### A search among crystals that contain antimony for a prescribed density

Among 10 crystals that contain antimony, we seek one with a density of 7.1 g/cm³ to within 0.1 g/cm³, calculating the density with SevenNet-l3i5+D3(BJ) in SevenNet 0.13.0 for one candidate at a time. Known values of the mean atomic mass for all candidates are summarised as follows.

```
candidate      structure  mean atomic mass (u)
Cu10Hg2Sb4S13      I-42m                  66.9
CaMg2Sb2           P-3m1                  66.4
AlIn3Sb4              Cm                 107.3
K4TaSbO6              P3                  46.3
RbSbF6               R-3                  40.2
BiSbTe3              R3m                 142.7
SbAsP2                P1                  64.7
Al2GaIn3Sb6           Cm                  99.9
BiSb3Te3Se3           Cm                 119.4
AlIn2Sb3            P3m1                 103.7
```

Earlier results for crystals that contain antimony indicate that those with a higher mean atomic mass mostly also have a higher density, and this trend guides the choice of candidates. We begin with Al2GaIn3Sb6, for which the density is 5.2 g/cm³. The result is below the target, so BiSbTe3, with a higher mean atomic mass of 142.7 u, is calculated next and gives 7.3 g/cm³. With the value too high, a lower mean atomic mass is sought, and BiSb3Te3Se3 (119.4 u) is selected. It returns 6.7 g/cm³. The search concludes without identifying a suitable crystal. The data gathered so far, together with the search criterion, place the required mean atomic mass in the range 119.4 u to 142.7 u, yet no candidate still awaiting calculation lies in this range. The nearest value, 7.3 g/cm³, belongs to BiSbTe3.